Finding the pressure at which ZrGe (Pnma) reaches a given density

The task is to find the pressure at which ZrGe (Pnma) has a density of 8.1 g/cm³, within 0.2 g/cm³. For this, calculations are made with PBE in the unnamed plane-wave code. For this question, the settings at which runs can be carried out are 0, 3, 7 and 30 GPa, and no others.

First, the calculation is run at 30 GPa, giving 8.5 g/cm³.

So far the result is too high. It is known that pressure raises the density. Accordingly, 7 GPa is tried next, and 7.5 g/cm³ is obtained. No available setting gives a result within the tolerance. The target, 8.1 g/cm³, falls between the results of 7 GPa and 30 GPa, which are adjacent settings. Of these, 30 GPa comes closest, with 8.5 g/cm³. If a straight line is drawn between the two results, it meets the target at roughly 20.8 GPa.